## Dependence of the maximum zone-centre phonon frequency without LO shift of Sr2CaF6 (Immm) on pressure, with a search for a set value

Calculations with PBEsol in the unnamed code serve to establish the pressure at which Sr2CaF6 (Immm) attains a maximum zone-centre phonon frequency without LO shift of 397 cm⁻¹, within 4 cm⁻¹. The available runs are restricted to the settings 0, 5, 10 and 15 GPa.

The initial run is made at 0 GPa and gives 346 cm⁻¹. Because the initial run was made at the extreme setting and its value was too low, the search could continue in one direction only. At 5 GPa the value is 374 cm⁻¹. The last two results, joined by a straight line, reach the target at roughly 9.1 GPa. At 10 GPa, the nearest available setting, the result is 398 cm⁻¹. The result agrees with the target of 397 cm⁻¹ within the tolerance, so no further run is needed.